We have been determining, by calculation with PBEsol in VASP 6.6.1, which share of C replaced by N gives ZrC (rock salt) an entropy at 298 K of 16.4 J/(K·mol of atoms) to within 0.1 J/(K·mol of atoms). Only the settings 0, 25, 50, 75 and 100 % were available for runs, and no values between them have been computed.

The first run, at 50 %, gave 17.3 J/(K·mol of atoms). Since the value was above the target and one run alone gave no indication of direction, we tried 100 % next and obtained 18.6 J/(K·mol of atoms). Following a straight line through the previous two results, we expected to meet the target at about 15 %. The closest available setting, 25 %, gave 17.0 J/(K·mol of atoms). That step was in the right direction but fell short, and going on to 0 % gave 16.3 J/(K·mol of atoms). The result matches the target of 16.4 J/(K·mol of atoms) within the tolerance, and with four runs made the search was finished.